## Adjusting biaxial strain in the (001) plane to reach a specified density in ScN (rock salt)

Target: a density of 4.350 g/cm³ (tolerance 0.007 g/cm³) for ScN (rock salt), to be reached by adjusting the biaxial strain in the (001) plane. Method SCAN, code VASP. Only the settings -2.25, -1.5, -0.75 and 0 % are available for runs.

Starting at 0 % gives 4.315 g/cm³. Because stretching a crystal usually lowers its density, a value that is too low calls for a move toward -0.75 %. That run gives 4.355 g/cm³. This matches the target within tolerance. Two runs in total.